We want the strain along [100] under uniaxial stress at which Ba3Ti2SnO9 (Cmmm) has a volume per atom of 13.396 Å³. A tolerance of 0.020 Å³ is allowed. The runs use rigid-ion Morse in LAMMPS. Only -2.4, -1.2, 0, +1.2 and +2.4 % can be used as settings.

First run: +1.2 %. Result: 13.300 Å³. So far the value is too low. Physics helps here: stretching a crystal usually gives it more volume. The next run therefore uses +2.4 % and gives 13.383 Å³. This meets the target of 13.396 Å³. The search took two runs.